Target: a volume per atom of 28.2 Å³ for In8WSe6S (P3m1), within 0.1 Å³. The pressure is varied in rVV10 runs with the unnamed plane-wave code. Settings are limited to 0, 0.5, 1 and 1.5 GPa.

Starting at 0 GPa gives 29.4 Å³. The current result is too high. This points to 1 GPa, because pressure lowers the volume per atom, and the run at 1 GPa gives 28.5 Å³.

The linear estimate from the last two runs is about 1.33 GPa, so the next run is at 1.5 GPa, the nearest setting: 28.2 Å³. The result is within tolerance, which ends the search after three runs.

For reference, here are all runs described above, in the order they were made:

| pressure (GPa) | volume per atom (Å³) |
|---|---|
| 0 | 29.4 |
| 1 | 28.5 |
| 1.5 | 28.2 |